**On the biaxial strain in the (0001) plane required for a given volume per atom in WSnSeS3 (P3m1)**

The aim is to find the biaxial strain in the (0001) plane at which WSnSeS3 (P3m1) has a volume per atom of 19.78 Å³, to within 0.05 Å³. Calculations were carried out with PBE+D3(BJ) in GPAW. Calculations are available only at -1, 0, +1 and +2 %.

Starting at 0 %, the calculation returns 20.09 Å³. So far the value is too high. It is known that stretching a crystal usually gives it more volume. The search therefore continues with −1 %, and the result is 19.77 Å³. The tolerance is satisfied with this run, which concludes the search after two runs.